## Finding the biaxial strain in the (001) plane that gives NaNiO2 (C2/m) the wanted maximum atomic spin moment

The goal is a maximum atomic spin moment of 1.008 μB for NaNiO2 (C2/m), within 0.004 μB. We change the biaxial strain in the (001) plane and calculate the maximum atomic spin moment with LDA+U, using GPAW 26.7.0. Before these calculations, the structures were relaxed with a different method, r2SCAN. You can run the calculation at -1.5, -0.75, 0, +0.75 and +1.5 %, but at no other setting.

Run 1 is at 0 %. We get 1.044 μB. This is too high. One run does not show which way to go. So we make a second run at +0.75 %. It gives 1.064 μB. A linear estimate from the last two runs gives about -1.35 %. The nearest setting available is -1.5 %. There we get 1.006 μB. This lies within the tolerance. The search took three runs.